### Finding a crystal with a given formation energy among crystals that contain indium

The search covers 9 crystals that contain indium. The goal is a formation energy within 0.0800 eV/atom of −0.6651 eV/atom, computed with PBE in ABINIT 10.8.3 for one candidate after another.

From earlier calculations, the candidates have the following volumes per atom:

```
candidate     structure  volume per atom (Å³)
GaInP2              R3m                  23.7
VInO4              Cmmm                  11.6
Sc2AlInO6            R3                  11.4
AlGaIn2O6         P-6m2                  11.6
InPb3             Fm-3m                  31.1
NaInO      half-Heusler                  19.2
InN             WC type                  13.6
In2CdSe4          P-42m                  30.3
In2Te2S              Cm                  34.7
```

The choice follows a trend from earlier results for crystals that contain indium: where the volume per atom is larger, the formation energy is mostly higher as well.

The first calculation, for AlGaIn2O6, gives a formation energy of −1.9335 eV/atom. The last result is below the target, so GaInP2 follows, whose volume per atom of 23.7 Å³ is larger. It yields −0.2987 eV/atom. Drawing a straight line through the last two points gives a volume per atom of about 21.0 Å³ for the target. NaInO, with 19.2 Å³, is the nearest remaining candidate and gives −0.6238 eV/atom. This crystal is the one that was looked for, so the search ends after three runs.